### Finding the biaxial strain in the (001) plane that gives DyPtBi (half-Heusler) a chosen density

This example asks at which biaxial strain in the (001) plane the density of DyPtBi (half-Heusler) equals 12.72 g/cm³, to within 0.03 g/cm³. We answer it by calculations in VASP with PBEsol. Calculations are available only at the following settings: 0, +1.2, +2.4 and +3.6 %.

The search begins at +2.4 %, where the result is 12.38 g/cm³. The value so far is too low. Since stretching a crystal usually lowers its density, the next setting should lie on the side this indicates, so we try 0 %. It gives 12.71 g/cm³. With this, the target of 12.72 g/cm³ is met within the tolerance, and the search is complete.